## Matching a wanted maximum atomic spin moment within crystals that contain tantalum

Among 11 crystals that contain tantalum, one with a maximum atomic spin moment of 1.532 μB, within 0.100 μB, is sought. Candidates are calculated one at a time with PBE in VASP. For each candidate, the density of states near the Fermi level from earlier calculations is as follows.

```
candidate	structure	DOS within 0.2 eV of the Fermi level (states/eV per atom)
TaFeSe4	Cmmm	0.77
TiTaAl4	F222	1.05
KTaFeBiO6	P4mm	0.37
ScTi4Ta	F-43m	1.65
TaV2MoSe6	R3	0.61
TaVSe4	Cmmm	0.69
TaVS5	Amm2	0.62
TaV2MoS6	R3	0.59
Hf2Ta3CrSb2	Pm	0.83
TaCo5IrMo	Amm2	0.81
TaFeSn2O6	P4/mmm	0.30
```

In earlier results for crystals that contain tantalum, the maximum atomic spin moment is mostly smaller where the density of states near the Fermi level is higher. Candidates are chosen accordingly.

TaCo5IrMo comes first and gives 0.658 μB. Too low, hence a lower density of states near the Fermi level. TaV2MoS6, at 0.59 states/eV per atom, gives 1.442 μB. With the result inside the tolerance of the target, this crystal is the one sought. The search took two runs.